Among 15 crystals of space group P-43m, I want one whose transverse speed of sound is 3.6 km/s, within 0.2 km/s. I run PBE in VASP, one candidate after another. Each candidate's mean nearest-neighbour distance, taken from earlier calculations, is shown below.

| candidate | mean nearest-neighbour distance (Å) |
|---|---|
| Ge7Sn | 2.53 |
| Zr4Co4Bi3Sb | 2.67 |
| SrLi3InTe4 | 2.90 |
| AlB3P4 | 2.06 |
| Al4AsP3 | 2.40 |
| In4SbP3 | 2.64 |
| CaMg7Si4 | 2.78 |
| Ga3InN4 | 2.01 |
| Y2Mg3As4 | 2.75 |
| Hf3SnO8 | 2.07 |
| Li3SbTe4 | 2.79 |
| AlB3N4 | 1.65 |
| Ti4Co4SbAs3 | 2.44 |
| In4Sb3P | 2.73 |
| AlB3As4 | 2.18 |

I rely on a trend seen in earlier results for crystals of space group P-43m: a larger mean nearest-neighbour distance usually means a lower transverse speed of sound.

I begin with Hf3SnO8 and get a transverse speed of sound of 2.0 km/s. Too low a result was obtained, and the next candidate, Ga3InN4, was picked for its smaller mean nearest-neighbour distance of 2.01 Å. Its result is 3.7 km/s. With 3.7 km/s, Ga3InN4 meets the target. I needed two runs.